Finding the share of F replaced by Br that gives NaF (rock salt) a chosen effective electron mass

At which share of F replaced by Br does the effective electron mass of NaF (rock salt) reach 0.42 mₑ within 0.01 mₑ? Determined by calculations with PBE in GPAW. The available settings are limited to 0, 25, 50, 75 and 100 %.

First run at 25 % gives 0.48 mₑ. The value is too high, and the direction is not yet known. A second run at 0 % gives 0.57 mₑ. By a straight line through the last two runs, the target lies at about 42 %. Run at 50 %, the nearest available: 0.42 mₑ. That matches 0.42 mₑ within tolerance, and the search stops here, after three runs.